The question is which of 13 crystals of space group Cm has a band gap of 2.1 eV, within 0.1 eV. We calculate the band gap with LDA in GPAW 26.7.0, one candidate at a time. We did not relax the structures with the same method. They had been relaxed with PBEsol before these calculations.

For each candidate we already know the mean atomic mass, as shown below.

```
candidate,mean atomic mass (u)
Mg2Zn2SiGeO8,29
ScAl4InN6,29
Si5Ge3,45
B3SbAsP,43
GaIn2N3,57
Bi4Te3S3,131
AlIn4As2P3,73
MgZnCd2Te4,103
GaIn4Sb3As2,104
In2CdSnSb4,118
Na2MgSnSe3S,57
LiMnTeSe,67
MnCoPt2B2,88
```

Among crystals of space group Cm, a higher mean atomic mass has mostly gone together with a smaller band gap in earlier results. That trend helps decide which candidate to try next. Our first calculation was for GaIn4Sb3As2. Its band gap is 0.0 eV. This falls short of the target. A candidate with a lower mean atomic mass is needed, and Mg2Zn2SiGeO8, with a mean atomic mass of 29 u, gives 2.1 eV. The result lies close enough to 2.1 eV, which makes this crystal the one we wanted. The search ended after two runs.